## Adjusting the volume per atom of Zn3CdSeS3 (R3m) by varying the biaxial strain in the (0001) plane

For Zn3CdSeS3 (R3m), the biaxial strain in the (0001) plane is to be found at which the volume per atom comes to 22.3 Å³ ± 0.1 Å³. Each setting is calculated with Stillinger-Weber in LAMMPS. Within this protocol, a run can be made at each of 0, +1, +2 and +3 %, and at no setting outside this list.

At 0 %, the starting point, the calculation gives 21.8 Å³. The present result is too low, and stretching a crystal usually gives it more volume. This points to +2 % as the next setting. There the value comes out at 22.4 Å³. That is within the tolerance, and no further run is needed.